Finding the pressure that gives CdS (wurtzite) a chosen density

For CdS (wurtzite) we are looking for the pressure that gives a density of 4.909 g/cm³, with a tolerance of 0.010 g/cm³. The calculations use Stillinger-Weber in LAMMPS. Keep in mind that runs are possible only at 0, 1, 2 and 4 GPa, and at no other setting.

We begin at 0 GPa, which gives 4.830 g/cm³.

The value so far is too low. We know that pressure raises the density, so the next setting should be on the side this points to. That is 2 GPa, and it gives 4.984 g/cm³.

A straight line through the last two runs reaches the target at about 1.0 GPa. The nearest setting we can use is 1 GPa, and it gives 4.908 g/cm³.

That is within the tolerance of the target, so the search ends here.